### Searching crystals of three elements for a chosen minimum direct gap

Among 16 crystals of three elements, we search for one whose minimum direct gap equals 4.54 eV to within 0.10 eV. Each candidate is calculated in turn with LAK in VASP. The structures used here had previously been relaxed with PBE. The known mean atomic mass of each candidate is shown below.

```
candidate          mean atomic mass (u)
La2Ti2O7 (Cmc2_1)                 44.14
YScO3 (P2/m)                      36.37
SiGeO4 (Pmma)                     27.45
Sr3Zr2O7 (I4/mmm)                 46.44
LaBiO3 (R3c)                      79.18
Al3InO6 (Cm)                      29.18
NbAl3O7 (Cmmm)                    25.99
BaTiO3 (R3m)                      46.64
SiGeO4 (P2_1)                     27.45
Al2Ga3As5 (I-4m2)                 63.77
SiGeO4 (R-3m)                     27.45
LuTaO4 (P-4m2)                    69.99
Al5GaN6 (Cm)                      24.06
Pb3TeSe2 (Immm)                  151.19
GaAl3N4 (P3m1)                    25.84
YCuO2 (R-3m)                      46.11
```

The choice of candidates is guided by earlier results for crystals of three elements, in which a higher mean atomic mass usually came with a smaller minimum direct gap.

A first calculation on SiGeO4 (R-3m) yields 4.75 eV. Being above the target, this result leads us to YScO3, which has a higher mean atomic mass of 36.37 u. The calculation returns 4.60 eV. Since this result falls within the tolerance, this is the crystal that was sought, found after two runs.